Which of 16 crystals that contain tantalum has a Debye temperature of 497.84 K, within 20.00 K? The Debye temperature is calculated for one candidate at a time, with PET-OMAD-S in UPET 0.3.1. Earlier calculations report the volume per atom for all candidates. The values are collected in the following table.

```
candidate,structure,volume per atom (Å³)
Zr2HfTaN4,P3m1,11.274
Hf4TaC5,R-3m,11.936
TaNbW12,Cmmm,15.935
TaSi5C6,R3,10.995
Hf2TaC3,P-3m1,11.735
Li2TaNbO6,R-3,10.566
TaW3,P2/m,16.110
Ta3Al5,Pmmm,15.955
Ta3MoN4,P-6m2,10.451
K2TaPO6,Fm-3m,10.477
Ta4NbVN6,P-6,10.914
Ta3NbC4,Pmmm,10.965
TiTa2Nb2C5,Cm,10.780
ZrTaWSi6,P2,14.505
TaAgW3,Cm,16.162
TaNbCN,P4/mmm,10.715
```

Among crystals that contain tantalum, a larger volume per atom mostly goes with a lower Debye temperature. This follows from earlier results and guides the search. The search begins with K2TaPO6. Its Debye temperature is 754.61 K. Since the value is too high, we move to a larger volume per atom. The candidate is TaNbW12 (15.935 Å³), which gives 318.53 K. This is under the target. Next is Hf4TaC5, with a smaller volume per atom of 11.936 Å³. The result is 515.91 K. The value fits the target within the tolerance. The search ends after three runs.